The lattice parameter c of ZnCd3Te3S (Amm2) should come to 12.41 Å, within 0.03 Å. Runs with PBEsol in VASP search for the share of Te replaced by Se that gives it. Runs are possible only at 0, 33.3, 66.7 and 100 %.

At 66.7 %, the first run gives 12.07 Å. This is below the target. With a single run the direction is unclear, so 33.3 % is tried next: 12.28 Å. A straight line through the two latest runs hits the target at about 13 %. At 0 %, the nearest available setting, the result is 12.41 Å. This is within tolerance of the target, so the search ends.